For SnSeS (P-3m1), we searched for the biaxial strain in the (0001) plane that brings the mean nearest-neighbour distance to 2.6317 Å, allowing a deviation of 0.0020 Å, using PET-OMat-S+D3(BJ) as implemented in UPET. Runs are available at -2.4, -1.6, -0.8 and 0 % and at no other settings.

A first run at 0 % returns 2.6448 Å. The value so far is too high. Since stretching a crystal usually moves its atoms apart, the next run moved to −0.8 %, which gave 2.6356 Å. We are closer now but not there yet, so we went on to −1.6 % and found 2.6269 Å. None of the settings gives a result within the tolerance. The target, 2.6317 Å, falls between the results for −1.6 % and −0.8 %, which sit next to each other in the list. Of these, −0.8 % comes closer, with 2.6356 Å, while a straight-line estimate between the two gives about −1.16 %.